### Volume per atom across crystals that contain gallium: finding a crystal with a set value

Among 11 crystals that contain gallium, we search for one with a volume per atom of 11.81 Å³ within 0.60 Å³, calculating each candidate separately with r2SCAN in VASP. For every candidate, the mean atomic mass is known in advance:

```
candidate       structure  mean atomic mass (u)
YScGaN3              C2/m                 40.93
Ga2In2AsN3             Pm                 60.75
Ga3AlN4              Amm2                 36.52
Al2GaIn2SbAs4          Cm                 77.48
ZrGa3          Cu3Au type                 75.10
AlGa3In6P10            C2                 61.74
GaTlS2               I222                 84.56
KGaTeO               Pmm2                 63.10
NaGa2              I4/mmm                 54.15
GaInSbP              Pmm2                 84.32
GaBi3Br3            Pm-3m                133.77
```

Here we rely on earlier results for crystals that contain gallium, in which a higher mean atomic mass mostly goes together with a larger volume per atom.

We begin with GaBi3Br3 and obtain 32.42 Å³.

To bring the value down, Ga2In2AsN3 is calculated (mean atomic mass 60.75 u, lower): 17.96 Å³.

To bring the result down, the search picks a crystal with a lower mean atomic mass: Ga3AlN4 (36.52 u). It gives 11.19 Å³.

Drawing a straight line through the last two points suggests a mean atomic mass of roughly 38.74 u. We take YScGaN3, with 40.93 u, and obtain 12.06 Å³.

Since this crystal meets the target, the search is complete after four runs.